## Searching crystals of space group I4/m for a target maximum zone-centre phonon frequency without LO shift

Target: a maximum zone-centre phonon frequency without LO shift of 650.66 cm⁻¹ ± 10.00 cm⁻¹, among 9 crystals of space group I4/m. Each maximum zone-centre phonon frequency without LO shift is calculated individually with PBE in Quantum ESPRESSO. For each candidate, the mean nearest-neighbour distance is already known from previous calculations:

| candidate | mean nearest-neighbour distance (Å) |
|---|---|
| Sr2SnPbO6 | 2.203 |
| MgMoPb2O6 | 2.093 |
| Ca2ZrTiO6 | 2.078 |
| K4NaCl5 | 3.015 |
| Sr2ZrHfO6 | 2.200 |
| YSc4N5 | 2.230 |
| MgCd2MoO6 | 2.017 |
| Sr2TaGaO6 | 2.125 |
| Sr2MgWO6 | 2.089 |

For crystals of space group I4/m, earlier results link a larger mean nearest-neighbour distance to a lower maximum zone-centre phonon frequency without LO shift in most cases. This trend guides which candidate is tried next.

1. We start with Sr2TaGaO6. Its maximum zone-centre phonon frequency without LO shift comes out as 810.26 cm⁻¹.
2. That is too high, so a crystal with a larger mean nearest-neighbour distance comes next: YSc4N5, with a mean nearest-neighbour distance of 2.230 Å. It gives 553.51 cm⁻¹.
3. A linear estimate from the last two results points to a mean nearest-neighbour distance near 2.190 Å. The closest remaining candidate is Sr2ZrHfO6, at 2.200 Å, with a result of 793.02 cm⁻¹.
4. The result is above the target. We move to a larger mean nearest-neighbour distance and try Sr2SnPbO6 (2.203 Å), which gives 647.18 cm⁻¹.

This crystal meets the target of 650.66 cm⁻¹ within tolerance, so the search stops.